The aim is to find, among 11 films that contain fluorine, one with an electron affinity of 1.085 eV, to within 0.200 eV. The electron affinity is calculated with PBEsol in GPAW, one candidate at a time. Earlier calculations supply the mean nearest-neighbour distance for the candidates, tabulated here.

| candidate | crystal structure | film | mean nearest-neighbour distance (Å) |
|---|---|---|---|
| Ge4F(0001) | – | 13 Å, H-capped, F at the surface | 2.1747 |
| NaTlGeF6(110) | F-43m | 11.7 Å | 1.9690 |
| ZnPbPF(100) | P4/nmm | 4.0 Å | 2.2955 |
| NaAsF6(001) | – | 8 Å, F at the surface | 1.8228 |
| SrCaF4(101) | P4/mmm | 9.7 Å | 2.3830 |
| CsBiClF5(11-20) | – | 8 Å, Cl at the surface | 2.1979 |
| BaZnAsF(100) | P4/nmm | 6.3 Å | 2.4960 |
| BaCdAsF(100) | P4/nmm | 13.1 Å | 2.6332 |
| BaClF(100) | P4/nmm | 6.5 Å | 2.7180 |
| CaF2(111) | fluorite | 6.2 Å | 2.3283 |
| PtF4(100) | Fdd2 | 13.9 Å | 1.9037 |

The choice is guided by earlier results for films that contain fluorine: where the mean nearest-neighbour distance is larger, the electron affinity is mostly smaller.

Candidate one is NaTlGeF6(110): 2.366 eV.

That is too high. The next candidate has a larger mean nearest-neighbour distance: CsBiClF5(11-20) (2.1979 Å), which gives 5.943 eV.

The result for CsBiClF5(11-20) moved away from the target, against the rule of thumb, so the mean nearest-neighbour distance is not all that counts. The search continues. As the value is above the target, BaClF(100) is chosen next for its larger mean nearest-neighbour distance of 2.7180 Å. It yields 1.142 eV.

This crystal is the one sought, and the search ends.